Which of 12 crystals that contain scandium has an effective hole mass of 0.931 mₑ, within 0.060 mₑ? To find out, I calculated the effective hole mass for one candidate at a time. I used PBE in VASP. The next table shows one value per candidate. It is the band gap, taken from earlier calculations.

| candidate | band gap (eV) |
|---|---|
| Sc3AlN4 (Pm) | 1.047 |
| YScTa2O8 (C2) | 3.781 |
| Sc2HfPbO6 (Pmn2_1) | 3.146 |
| Sc5GaN6 (Cm) | 1.019 |
| ScNbSn2O6 (Amm2) | 2.364 |
| ScAl6InN8 (R-3m) | 1.360 |
| Sc5In2N7 (C2/m) | 0.675 |
| Sc2AlGaIn2N6 (Pmm2) | 1.434 |
| Sc5AlN6 (P31m) | 0.751 |
| ScAlInN3 (Imm2) | 1.864 |
| Sc2O3 (R3m) | 2.952 |
| LuScTa2O8 (I-4) | 3.844 |

Among crystals that contain scandium, a larger band gap mostly goes with a larger effective hole mass. This is known from earlier results. It helps us choose the next candidate.

For the first run, I chose YScTa2O8. Its calculated effective hole mass is 2.056 mₑ. This is too high. The next choice is ScAlInN3, which has a smaller band gap of 1.864 eV. Its result is 0.491 mₑ. The last two results define a straight line. On this line, the target lies at a band gap of about 2.403 eV. The next candidate is ScNbSn2O6, with 2.364 eV. It gives 0.608 mₑ. This result is too low. So the next candidate should have a larger band gap. I chose Sc2O3, with a band gap of 2.952 eV. It gives 0.953 mₑ. The target of 0.931 mₑ is met within the tolerance. The search over crystals took four runs.